We looked for the strain along [001] under uniaxial stress that brings the band gap of ScInN2 (P4/mmm) to 0.49 eV, with a tolerance of 0.01 eV, using PBEsol in Quantum ESPRESSO. The runs were limited to 0, +1, +2 and +3 %, so no other settings were available to us.

The first run, at 0 %, gives 0.58 eV.

The value from the first run, at the extreme setting, was too high. With only one direction left to go, we moved on to +2 %. This run gave 0.49 eV.

That lies within the tolerance of the target, so no more runs are needed.